**Which of the crystals of two elements has the band gap I need**

Which of these 10 crystals of two elements has a band gap of 7.1 eV, within 0.1 eV? I calculated the band gap with WC in Elk 10.4.9, one candidate at a time. Before these calculations, the structures had been relaxed with HSE06. The candidates, with their known mean atomic mass:

| candidate | mean atomic mass (u) |
|---|---|
| ZnO (rock salt) | 40.69 |
| CdS (wurtzite) | 72.23 |
| SnS2 (I-42d) | 60.94 |
| SiGe (zinc blende) | 50.36 |
| WO3 (ReO3 type) | 57.96 |
| ZnTe (P6_422) | 96.49 |
| PbTe (NiAs type) | 167.40 |
| MgP4 (P2_1/c) | 29.64 |
| CaF2 (fluorite) | 26.02 |
| Nb2O5 (C2/m) | 37.97 |

Among crystals of two elements, a higher mean atomic mass has mostly gone with a smaller band gap in earlier results, so I let that guide which candidate to try.

The search starts at SnS2, whose band gap is 2.0 eV. Since the result is below the target, I picked CaF2, with a lower mean atomic mass of 26.02 u. Its result is 7.2 eV. This crystal is the match, and the search is finished after two runs.